Which of 15 crystals that contain calcium has a mean nearest-neighbour distance of 2.700 Å, within 0.050 Å? The mean nearest-neighbour distance is calculated for one candidate at a time with PBEsol in GPAW.

The candidates, with their known mean atomic mass:

\begin{tabular}{lrr}
\hline
candidate & structure & mean atomic mass (u) \\
\hline
Ca2NbAlO6 & Fm-3m & 30 \\
CaMn2Sb2 & P-3m1 & 79 \\
Ca2AlSb & Amm2 & 57 \\
CaTi2PbO6 & P4/mmm & 44 \\
CaZrAl2O6 & P4/mmm & 28 \\
CaSc2Ge2 & P4mm & 55 \\
CsRbCa2I6 & P4/mmm & 106 \\
CaMg2 & P6/mmm & 30 \\
Ca2MgNi3H9 & P-3m1 & 19 \\
BaCaMg4As4 & P2/m & 57 \\
BaCaTi2O6 & P4mm & 37 \\
SrCaSi4 & P2/c & 40 \\
Ca2TiSnO6 & P4/mmm & 34 \\
K2CaC2O6 & R-3m & 22 \\
Ca2CdSb & Amm2 & 79 \\
\hline
\end{tabular}

The choice is guided by earlier results for crystals that contain calcium, in which the mean nearest-neighbour distance is mostly larger where the mean atomic mass is higher.

For Ca2TiSnO6, the first candidate, the mean nearest-neighbour distance comes out as 2.095 Å.

Since the value is too low, BaCaMg4As4 follows, with its higher mean atomic mass of 57 u. The result is 2.756 Å.

From the last two results, a linear estimate gives a mean atomic mass of about 55 u. The closest candidate left is CaSc2Ge2 (55 u), which gives 2.682 Å.

The search ends here, as this crystal fulfils the requirement.